# Search over biaxial strain in the (010) plane for the band gap of ScAl4InN6 (Cm)

ScAl4InN6 (Cm): the biaxial strain in the (010) plane that gives a band gap of 3.138 eV within 0.004 eV is sought. Each run uses revPBE in SIESTA 5.4.2. The crystal structures used here had been relaxed with PBEsol. Runs are possible only at -1.5, -0.75, 0, +0.75 and +1.5 %.

The starting run, at 0 %, yields 3.108 eV. The value falls short of the target. A probe at -1.5 % returns 3.138 eV. Close enough to the target of 3.138 eV. Search finished.